Biaxial strain in the (0001) plane as a handle on the volume per atom of V2C (CdI2 type)

Let's find, for V2C (CdI2 type), the biaxial strain in the (0001) plane at which the volume per atom is 10.61 Å³, allowing 0.02 Å³ either way. The calculations are done with PBEsol in the unnamed plane-wave code. Before guessing, remember that the setting can only be 0, +0.75, +1.5 and +2.25 %, because those are the runs we are able to do.

At +0.75 %, the first calculation comes out at 10.69 Å³. So far the result is too high. We know that stretching a crystal usually gives it more volume. That points us to 0 %, which comes out at 10.57 Å³. No available setting works. The target of 10.61 Å³ lies between the results for 0 % and +0.75 %, two neighbouring settings, yet both miss the tolerance. Of the two, 0 % is closest with 10.57 Å³. Drawing a line between them, we would hit the target near +0.25 %.